The task is to find the share of Si replaced by Ge that gives MoSi2 (P6_222) a mean nearest-neighbour distance of 2.5493 Å within 0.0070 Å. Each run is a MACE-MPA-0 calculation in MACE. Runs are restricted to the following settings: 0, 33.3, 50, 83.3 and 100 %.

The first run, at 100 %, gives 2.6794 Å. The first result, taken at the outermost setting, exceeded the target. The search can only move one way from there, so 83.3 % followed, giving 2.6406 Å. The straight line through the two most recent points crosses the target at about 44 %. Running at 50 %, the nearest option, gives 2.6111 Å. That moved toward the target without reaching it, so the next run is at 33.3 %. It gives 2.5727 Å. The direction was right, but the step was too small. Going further to 0 % gives 2.5447 Å. The value is acceptably close to 2.5493 Å, so no further runs are needed.

All runs mentioned so far are collected below in the order they were run.

| share replaced (%) | mean nearest-neighbour distance (Å) |
|---|---|
| 100 | 2.6794 |
| 83.3 | 2.6406 |
| 50 | 2.6111 |
| 33.3 | 2.5727 |
| 0 | 2.5447 |